The aim of this numerical experiment is to find the share of Ti replaced by Co at which the net spin moment per atom of Ti3InN (Pm-3m) reaches 0.117 μB, within 0.020 μB, using PBEsol calculations in the unnamed code. Within the present set of calculations, the setting can take only the values 16.7, 66.7, 83.3 and 100 %, and values in between are not accessible.

At 66.7 %, the starting point of the search, the result is 0.425 μB.

The first value is above the target, and to learn which direction to take, we perform a second run at 16.7 %, where the result is 0.113 μB. With this value inside the tolerance, the search is complete after two runs.